### Searching among crystals that contain bromine for a prescribed Young's modulus

Which of 12 crystals that contain bromine has a Young's modulus of 40 GPa, within 1 GPa? We calculate the Young's modulus one candidate at a time with PBE in GPAW. For each candidate, the volume per atom is known from earlier calculations and is listed below.

```
candidate                   volume per atom (Å³)
Cs3IBr2 (P-6m2)                           53.623
K5Br2Cl3 (C2/m)                           34.127
Cd3Br4F2 (I4/mmm)                         31.286
Na4Br3Cl (Pm-3m)                          26.392
LiBr (rock salt)                          20.952
Cs2InAgBr6 (Fm-3m)                        35.230
NaCuBr2 (P4/mmm)                          22.999
K2IBr (P4/mmm)                            36.717
CsLiBrCl (P4/nmm)                         32.286
RbGeBr3 (cubic perovskite)                34.454
Cs2SnBr6 (Fm-3m)                          39.508
KInBr2 (P-3m1)                            37.766
```

Earlier results for crystals that contain bromine show that a larger volume per atom mostly goes with a lower Young's modulus, which guides the choice of candidates.

First, K5Br2Cl3 is calculated, yielding 22 GPa. The result falls short of the target. We turn to LiBr, whose volume per atom is smaller at 20.952 Å³, and obtain 40 GPa. The search concludes with this crystal, which matches the target.